**Matching a wanted Young's modulus within crystals of space group C2/m that contain palladium**

Which of these 13 crystals of space group C2/m that contain palladium comes to a Young's modulus of 152.5 GPa, within 6.0 GPa? Each is calculated in turn with PET-OMat-S using UPET.

Previous calculations supply the following values of formation energy:

| candidate | formation energy (eV/atom) |
|---|---|
| Co3PdSi8 | −0.399 |
| CuAgPd2 | −0.065 |
| AgHgPd2 | −0.079 |
| Co5Pd3 | 0.080 |
| CaLaPd4Ge4 | −0.780 |
| K4NiPdAs4 | −0.443 |
| AuPd3Sn4 | −0.427 |
| MnCoPd2 | −0.008 |
| Na4PdPtAs4 | −0.419 |
| Au3Pd2 | −0.100 |
| Na4NiPdAs4 | −0.387 |
| Pd3Pt2 | −0.042 |
| Ni5Pd2 | 0.029 |

Earlier results for crystals of space group C2/m that contain palladium show that those with a higher formation energy mostly have a higher Young's modulus. This guides the choice among the candidates. For Na4NiPdAs4, calculated first, the result is 36.3 GPa. The result is below the target. We turn to Co5Pd3, whose formation energy is higher at 0.080 eV/atom, and obtain 204.2 GPa. Based on a straight line through the last two values, the target lies at a formation energy of approximately −0.064 eV/atom. The closest candidate not yet calculated is CuAgPd2, at −0.065 eV/atom, and its result is 124.6 GPa. The last two results, joined by a straight line, reach the target at a formation energy of about −0.014 eV/atom. Next comes MnCoPd2, the closest left at −0.008 eV/atom, which gives 155.0 GPa. The search stops here, since this crystal meets the requirement. It took four runs.